The task is to find the pressure at which SiGeO4 (P-3m1) has a density of 2.42 g/cm³, within 0.01 g/cm³. I use PBE in VASP 6.6.1 for the calculations. For this exercise, runs are possible at 0, 2, 4 and 6 GPa only.

I start at 0 GPa and get 2.38 g/cm³. With the value too low, I look at what we know: pressure raises the density. This points me to 4 GPa, and that run gives 2.45 g/cm³. By a straight line through the two most recent points, the target lies at about 2.3 GPa. At 2 GPa, the closest setting I can use, I get 2.41 g/cm³. This is within the tolerance of the target, so I stop here after three runs.

The following table gathers the runs described above, listed in the order I ran them.

\begin{tabular}{lr}
\hline
pressure (GPa) & density (g/cm³) \\
\hline
0 & 2.38 \\
4 & 2.45 \\
2 & 2.41 \\
\hline
\end{tabular}